Finding the biaxial strain in the (001) plane that gives MgHgI4 (P-4m2) the wanted in-plane stress

The target is an in-plane stress of -0.15 GPa for MgHgI4 (P-4m2), within 0.01 GPa, and the setting to be found is the biaxial strain in the (001) plane. All runs use CHGNet 0.3.0+D3(BJ) in the chgnet package. Calculations can be run only at the following settings: -1.5, -0.75, +0.75 and +1.5 %.

We start at +1.5 %, which gives 0.11 GPa. With the result too high, the choice of the next setting follows from the fact that more stretching needs more tensile stress. Running -0.75 % gives -0.08 GPa. The straight line through the last two points crosses the target at about -1.58 %. Running at -1.5 %, the closest available setting, gives -0.15 GPa. The value falls within the tolerance of the target, which completes the search in three runs.